Calculations with PBE in GPAW serve to determine the share of Ni replaced by Pt at which LaNi5 (P6/mmm) reaches a density of 9.04 g/cm³, within 0.40 g/cm³. Calculations can be carried out only at the following settings: 0, 20, 60, 80 and 100 %.

At 60 %, the first run gives 13.49 g/cm³.

To find the direction, a second run is made at 100 %, because the first value is too high. The result is 16.20 g/cm³.

This moved away from the target, so 20 %, on the other side, is tried next and gives 10.32 g/cm³.

Drawing a straight line through the last two results points to about 3 %. At 0 %, the nearest setting available, the result is 8.32 g/cm³.

Between the neighbouring settings 0 % and 20 % lies the target of 9.04 g/cm³, but neither result is within the tolerance. The nearest result belongs to 0 %, at 8.32 g/cm³. Interpolating linearly between the two gives about 7 % as the point where the target would be reached.